The aim is to find, among 15 point defects in crystals that contain antimony, a crystal whose maximum gap near the Fermi level is 1.7 eV to within 0.1 eV. Candidates were calculated one after another using PBE+D3(BJ) in VASP 6.6.1. The following table lists the change in volume per atom of each candidate, taken from earlier calculations.

| candidate | crystal structure | defect | change in volume (%) |
|---|---|---|---|
| SbOF | Pnma | S-doped, cell of 24 atoms | 3.6 |
| Sb2SeSI2 | Pmn2_1 | Pb-doped, cell of 24 atoms | 0.3 |
| BiSbTe3 | R3m | Zn-doped, cell of 35 atoms | -1.5 |
| BiSb3Te4Se2 | R3m | 11.1% Mg | -1.4 |
| SbSBr | Pnma | 25% Pb | 1.7 |
| Sb2S3 | Pnma | Sn-doped, cell of 40 atoms | -0.6 |
| SbBr3 | C2/m | I-doped, cell of 32 atoms | 1.0 |
| Sb2Te2Se | R3m | Mg-doped, cell of 35 atoms | -1.0 |
| Sb4S4I3Br | Pm | As-doped, cell of 24 atoms | 0.7 |
| Sb2TeSeS | R3m | Si-doped, cell of 35 atoms | -0.3 |
| BiSb3Te4S2 | Cm | Pb-doped, cell of 30 atoms | 0.6 |
| ScSbTeSe2 | R3m | I-doped, cell of 35 atoms | 1.2 |
| BiSbSe2Br2 | P2_1/m | As-doped, cell of 24 atoms | -0.8 |
| Sb2TeSe2 | R-3m | 25% Mg | -4.5 |
| Sb2Se3 | Pnma | Br-doped, cell of 40 atoms | 0.8 |

In earlier results for point defects in crystals that contain antimony, crystals with a larger change in volume per atom have mostly shown a larger maximum gap near the Fermi level. This observation is used to choose among the candidates.

1. The first candidate is Br-doped Sb2Se3, whose maximum gap near the Fermi level comes out as 0.8 eV.
2. The value lies below the target. S-doped SbOF, whose change in volume per atom is larger at 3.6 %, is therefore calculated next and gives 2.6 eV.
3. Linear estimate from the last two results: a change in volume per atom of about 2.2 %. The closest remaining candidate is SbSBr with 25% Pb, at 1.7 %. It gives 1.6 eV.

Since the value is within the tolerance, this crystal is identified as the one sought, and no further candidates need to be examined.